Using VASP 6.6.1 with PBEsol, we search for the share of Sn replaced by C at which the density of Si2Sn (I4_1/amd) equals 3.974 g/cm³ within 0.009 g/cm³. Calculations are possible at 0, 25, 50, 75 and 100 %, but not at any setting in between.

We start at 50 %, which gives 3.785 g/cm³. Since the value is too low and one run cannot indicate the direction, we try 75 % next. This gives 3.399 g/cm³.

Moving this way made things worse, so the next run is at 0 %, on the opposite side. It gives 3.968 g/cm³. With 3.968 g/cm³ at 0 %, the target is met, after three runs in all.